## Adjustment of biaxial strain in the (001) plane toward a set volume per atom for ThGa2 (I4_1/amd)

This search sought the biaxial strain in the (001) plane giving ThGa2 (I4_1/amd) a volume per atom of 21.750 Å³, within 0.040 Å³. All runs used AM05 with VASP 6.6.1. Runs were possible only at -0.8, 0, +0.8 and +1.6 %.

At 0 %, the first run gave 21.517 Å³.

It is known that stretching a crystal usually gives it more volume. Because the current value was too low, +1.6 % was chosen next. It gave 21.985 Å³.

The last two results, joined by a straight line, pointed to about +0.80 %. The nearest setting was +0.8 %, which gave 21.745 Å³.

The run at +0.8 % gave 21.745 Å³, which met the target of 21.750 Å³. In total, three runs were made.